## Choice of strain along [010] under uniaxial stress for a target density of CuAuSn2 (Pmma)

The aim is to find the strain along [010] under uniaxial stress at which the density of CuAuSn2 (Pmma) reaches 9.495 g/cm³, within 0.007 g/cm³. Calculations with PBE in GPAW 26.7.0 are used. Results can be obtained for -3, -1.5, 0, +1.5 and +3 %, but not for intermediate or other settings.

We start at 0 % and obtain 9.528 g/cm³. The result so far is too high. The search continues on the side indicated by the fact that stretching a crystal usually lowers its density, with +3 % giving 9.477 g/cm³. A straight line through the last two runs reaches the target at about +1.9 %. The nearest available setting, +1.5 %, gives 9.497 g/cm³. This is within tolerance of the target, 9.495 g/cm³, and the search ends after three runs.

The runs, listed in the order in which they were made:

| strain (%) | density (g/cm³) |
|---|---|
| 0 | 9.528 |
| 3 | 9.477 |
| 1.5 | 9.497 |